Among 16 crystals of two elements, we looked for a crystal with a maximum zone-centre phonon frequency without LO shift of 248 cm⁻¹, within 20 cm⁻¹. Each candidate was calculated separately with PBE in Quantum ESPRESSO.

We started from the volume per atom of the candidates, which earlier calculations had already provided, as given below.

```json
[
  {"candidate": "K2S (antifluorite)", "volume per atom (Å³)": 34.253},
  {"candidate": "TiW (CsCl type)", "volume per atom (Å³)": 16.037},
  {"candidate": "Al2O3 (R-3)", "volume per atom (Å³)": 9.257},
  {"candidate": "MoO3 (ReO3 type)", "volume per atom (Å³)": 13.894},
  {"candidate": "TiO2 (I4_1/amd)", "volume per atom (Å³)": 11.678},
  {"candidate": "CuI (zinc blende)", "volume per atom (Å³)": 28.008},
  {"candidate": "MgTe (wurtzite)", "volume per atom (Å³)": 34.481},
  {"candidate": "InHg (R-3m)", "volume per atom (Å³)": 27.215},
  {"candidate": "RbCl (rock salt)", "volume per atom (Å³)": 37.414},
  {"candidate": "ZrZn3 (Fm-3m)", "volume per atom (Å³)": 16.343},
  {"candidate": "NiAg3 (Cmmm)", "volume per atom (Å³)": 16.062},
  {"candidate": "WMo (CsCl type)", "volume per atom (Å³)": 15.914},
  {"candidate": "HfGe (rock salt)", "volume per atom (Å³)": 20.121},
  {"candidate": "MoSi2 (P6_222)", "volume per atom (Å³)": 13.518},
  {"candidate": "AgBr (zinc blende)", "volume per atom (Å³)": 31.493},
  {"candidate": "MoC (WC type)", "volume per atom (Å³)": 10.413}
]
```

For crystals of two elements, earlier results had shown that the volume per atom and the maximum zone-centre phonon frequency without LO shift mostly moved in opposite directions, with a larger volume per atom giving a lower maximum zone-centre phonon frequency without LO shift. We relied on this when choosing.

The first candidate was MoC, whose maximum zone-centre phonon frequency without LO shift came out at 591 cm⁻¹. Because the last result was too high, CuI, with a larger volume per atom of 28.008 Å³, was calculated next and gave 124 cm⁻¹. Drawing a straight line through the last two results gave a volume per atom of about 23.336 Å³ for the target. We chose HfGe, whose volume per atom of 20.121 Å³ was nearest among those left, and obtained 217 cm⁻¹. From the last two results, a linear estimate pointed to a volume per atom of about 17.492 Å³. Among the remaining candidates, ZrZn3 was closest, with 16.343 Å³, and its result was 204 cm⁻¹. Against expectation from the rule of thumb, the value for ZrZn3 moved away from the target, so other factors besides volume per atom played a part. The search was continued. Since the value was too low, the next candidate had a smaller volume per atom. This was MoO3, with a volume per atom of 13.894 Å³, and it gave 518 cm⁻¹. A linear estimate from the last two results placed the target near a volume per atom of 16.000 Å³. The closest remaining candidate was TiW (16.037 Å³), which gave 239 cm⁻¹. This crystal met the requirement, and no further candidates were checked.